Picking one of the films that contain silicon by its work function

Which of 11 films that contain silicon has a work function of 3.78 eV, within 0.04 eV? The work function is calculated with PBEsol in Quantum ESPRESSO 7.5, one candidate at a time. Here are the mean nearest-neighbour distances of all candidates, taken from earlier calculations.

```
candidate         crystal structure                    film  mean nearest-neighbour distance (Å)
TiNiSi2(100)                 Pmn2_1                   9.5 Å                                2.381
WMo2Si6(001)                   C222                  19.7 Å                                2.517
CoNi2Si6(001)                  Immm                  17.0 Å                                2.295
VMnSi4(100)                    C2/m                   3.8 Å                                2.429
VCoNiSi3(11-20)                 R3m                   5.7 Å                                2.267
Ca3Y2Si5(100)                     –  11 Å, Y at the surface                                2.711
HfSiS(100)                   P4/nmm                   3.5 Å                                2.421
ZrTiSi2(010)                 Pmc2_1                  10.3 Å                                2.505
Ti3Co2NiSi3(110)               Amm2                   3.5 Å                                2.324
CaAl2Si2(11-20)               P-3m1                   6.2 Å                                2.574
WMoSi2Ge2(100)                 C2/m                   8.0 Å                                2.575
```

Earlier results for films that contain silicon show that those with a larger mean nearest-neighbour distance mostly have a smaller work function. This guides the choice of the next candidate. For VCoNiSi3(11-20), the first candidate, the result is 4.73 eV. That is above the target, so the next candidate has a larger mean nearest-neighbour distance: WMoSi2Ge2(100), at 2.575 Å. It gives 4.51 eV. Since the value lies above the target, we take Ca3Y2Si5(100), whose mean nearest-neighbour distance is larger at 2.711 Å. Its result is 3.80 eV. This crystal is the one that was looked for, so the search stops here.